This section finds the pressure giving MnFe2Ni9 (Cmmm) a mean nearest-neighbour distance of 2.468 Å, within 0.002 Å, using MEAM calculations in LAMMPS. The data set contains runs at 0, 3, 6 and 9 GPa and at no other settings.

Run 1: 0 GPa, result 2.504 Å. The current value is too high. Since pressure usually brings the atoms closer together, the next setting is 6 GPa, which gives 2.479 Å. The last two runs, joined by a straight line, give an estimate of 8.6 GPa. At 9 GPa, the nearest setting available, the result is 2.469 Å. That lies within the tolerance, so no further runs are made.